Selecting from crystals of space group I4/mmm by volume per atom

We seek, among 12 crystals of space group I4/mmm, a crystal with a volume per atom of 52.701 Å³. A deviation of 0.900 Å³ is accepted. Each candidate is calculated separately with MACE-MPA-0+D3(BJ), using MACE 0.3.16. We already know the mean atomic mass of all candidates. It is listed below.

```
candidate  mean atomic mass (u)
Ba3Lu2O6                   78.0
Gd2TeO2                    94.8
LiCuO                      28.8
CsAuBr3                   113.9
Rb2MnF4                    43.1
SrO2                       39.9
Sr2PbO4                    63.8
RbAgO                      69.8
Sr4As2O                    73.8
Ba3Pb2O7                   78.2
Ca2SiO4                    24.6
Cs2RbI3                   122.0
```

The choice is guided by a trend. For crystals of space group I4/mmm, those with a higher mean atomic mass mostly show a larger volume per atom. First, Sr2PbO4 is calculated. Its volume per atom is 16.351 Å³. The value is too low. A higher mean atomic mass is called for, so Cs2RbI3 comes next (122.0 u). The result is 53.327 Å³. This crystal meets the requirement, and the search ends.